Calculations with SevenNet, using SevenNet-0, are employed to determine the biaxial strain in the (0001) plane at which the density of InHg (R-3m) equals 9.48 g/cm³ to within 0.01 g/cm³. Calculations are, however, available only at 0, +1, +2 and +3 %, so the answer must be drawn from these settings alone.

We begin at 0 %, which gives 9.56 g/cm³. It is known that stretching a crystal usually lowers its density. As the result obtained so far is too high, the search moves accordingly to +1 %, where the value is 9.52 g/cm³.

On a linear estimate, the target should be met at approximately +2.0 %. The closest setting on offer is +2 %, and there the result is 9.48 g/cm³. The result lies within the tolerance, so no further runs are needed.